### Search over pressure for the lattice parameter a of IrMoO6 (P4/mmm)

The pressure at which IrMoO6 (P4/mmm) has a lattice parameter a of 3.765 Å (tolerance 0.005 Å) is determined from a series of PBE calculations with Quantum ESPRESSO 7.5. Calculations are available only at 0, 5, 10 and 20 GPa.

The first run, at 20 GPa, gives 3.693 Å. The result is too low. The next setting, 5 GPa, was taken on the side indicated by the fact that pressure usually shortens the lattice parameters. It gave 3.765 Å. The deviation from the target 3.765 Å is within the tolerance, so the search stops here.